We ask at which share of Zn replaced by Cd the formation energy of Zn3WN4 (Pmn2_1) reaches -0.24 eV/atom, within 0.02 eV/atom, and answer this with calculations using r2SCAN in VASP. Only the settings 0, 16.7, 66.7, 83.3 and 100 % enter the calculations, so the answer must come from among them.

The first run, at 83.3 %, gives -0.18 eV/atom.

The first value is too high, but the way down is not yet clear. A run at 66.7 % gives -0.24 eV/atom. This is within the tolerance of the target value, so the search ends.